The aim was to find the biaxial strain in the (10-10) plane for which the density of ZnCdO2 (P3m1) equals 5.883 g/cm³ within 0.005 g/cm³. All runs used revPBE+D3 in SIESTA. Calculations are available only at the following settings: -0.75, 0, +0.75 and +1.5 %.

At 0 %, the calculation gives 5.917 g/cm³.

It is known that stretching a crystal usually lowers its density. As the value so far was too high, the search moved to +1.5 %, where the result was 5.845 g/cm³.

From a linear estimate based on the last two runs, the target should be reached near +0.71 %. The run at +0.75 %, the nearest available setting, gives 5.881 g/cm³.

This agrees with the target of 5.883 g/cm³ within the tolerance, and the search ends after three runs.